### Searching among crystals of two elements for a given band gap

The task: find which of 10 crystals of two elements reaches a band gap of 8.769 eV, within 0.300 eV, calculating one candidate at a time with mBJ in VASP. The crystal structures come from an earlier relaxation with PBEsol. The table lists the known mean atomic mass of every candidate.

| candidate | structure | mean atomic mass (u) |
|---|---|---|
| SiO2 | Pna2_1 | 20 |
| TiO2 | P4_2/nmc | 27 |
| ZnS | NiAs type | 49 |
| NiO | R-3m | 37 |
| Ta2O5 | C2/m | 63 |
| Ge3Sb4 | I-43d | 101 |
| SiO2 | Fd-3m | 20 |
| SnO2 | Pbcn | 50 |
| Al2Ru | I4/mmm | 52 |
| HgTe | zinc blende | 164 |

Among crystals of two elements, a higher mean atomic mass mostly goes with lower values of band gap, according to earlier results. The search uses this.

1. The first result, for SnO2, is 2.810 eV.
2. The value is too low, so SiO2 (Pna2_1) is tried next for its lower mean atomic mass of 20 u. It gives 8.730 eV.

That meets the target of 8.769 eV, and the search stops after two runs.